### Tuning the density of ScTaPb2O6 (Amm2) by biaxial strain in the (001) plane

We searched for the biaxial strain in the (001) plane that brought the density of ScTaPb2O6 (Amm2) to 8.94 g/cm³, to within 0.02 g/cm³, using r2SCAN calculations in the unnamed code. Only a fixed set of settings was available for the simulations: -2, -1, 0, +1 and +2 %.

Starting at 0 %, the calculation returned 8.85 g/cm³.
With the current value too low, the search drew on a basic fact: stretching a crystal usually lowers its density. Following it, the next run was made at −1 % and gave 8.95 g/cm³.
This matched 8.94 g/cm³ closely enough, and the search was complete.
Interpolating between the runs, exactly 8.94 g/cm³ would have been reached at about −0.90 %.